## Identifying a crystal with a prescribed substitution energy among gold-doped crystals

We searched among 9 gold-doped crystals for one with a substitution energy of -0.7 eV, within 0.1 eV, calculating the substitution energy with SevenNet-0 in SevenNet for one candidate at a time. Earlier calculations provide the distance to the site's neighbours for each candidate, and these values are collected in the following table.

```
candidate    crystal structure                      defect  mean distance to neighbours (Å)
Al                      I4/mmm  Au-doped, cell of 36 atoms                            2.862
FeNi3               Cu3Au type  Au-doped, cell of 32 atoms                            2.586
Zn2Pt             antifluorite  Au-doped, cell of 24 atoms                            2.673
Ca3PbF8                 P4/mmm  Au-doped, cell of 48 atoms                            2.526
ScAl                 CsCl type  Au-doped, cell of 32 atoms                            2.908
Zn3CdHg4Te8                R3m  Au-doped, cell of 48 atoms                            2.719
LaScPd6                 P4/mmm  Au-doped, cell of 32 atoms                            2.868
MnPt3               Cu3Au type  Au-doped, cell of 32 atoms                            2.830
MgBe8CdCu2               P-4m2  Au-doped, cell of 48 atoms                            2.674
```

For gold-doped crystals, a larger distance to the site's neighbours has mostly been found alongside a lower substitution energy in earlier results, which informed the order in which candidates were examined.

The first candidate, Au-doped LaScPd6, gives a substitution energy of 0.0 eV. The value exceeds the target, and we therefore selected Au-doped ScAl, whose distance to the site's neighbours of 2.908 Å is larger. Its calculation gives -0.7 eV. Its value matches the target of -0.7 eV within the tolerance, so this is the crystal that was sought.